### Finding the biaxial strain in the (001) plane that gives ZrHf2RuN4 (Pmmm) a set mean nearest-neighbour distance

The task: find the biaxial strain in the (001) plane that gives ZrHf2RuN4 (Pmmm) a mean nearest-neighbour distance of 2.227 Å, within 0.001 Å. We calculate with PBE in VASP 6.6.1. The runs exist for -1.6, -0.8, 0, +0.8 and +1.6 %, and for no other settings.

The search starts at 0 %, with a result of 2.220 Å.

Here stretching a crystal usually moves its atoms apart. Our result is too low, so +1.6 % is the sensible next step. It yields 2.227 Å.

This is close enough. We end the search here.